The question here is which biaxial strain in the (010) plane brings the density of AgW3 (P2/m) to 16.295 g/cm³, with a tolerance of 0.030 g/cm³. The runs were done with PBE in VASP. We can run the calculations at 0, +1, +2 and +3 %, and at no other settings.

The search begins with a run at 0 %, which gives 16.645 g/cm³. Our value is too high. It is known that stretching a crystal usually lowers its density. Following that, we try +1 % and obtain 16.470 g/cm³. A straight line through the two latest results hits the target at about +2.0 %. The closest setting is +2 %, with a result of 16.300 g/cm³. That is close enough to the target of 16.295 g/cm³, and the search stops.